Calculations with PBEsol in GPAW 26.7.0 are used to determine the biaxial strain in the (001) plane at which AlInAs2 (P-4m2) has a minimum direct gap of 0.699 eV, to within 0.005 eV. It should be kept in mind that the calculations were restricted to -2.4, -1.2, 0, +1.2 and +2.4 %.

The first run, at 0 %, gives 0.657 eV. Being below the target, this result calls for a second run to fix the direction. At -2.4 %, the value is 0.697 eV. That result is close enough to the target, so no further runs are needed. In total the search took two runs.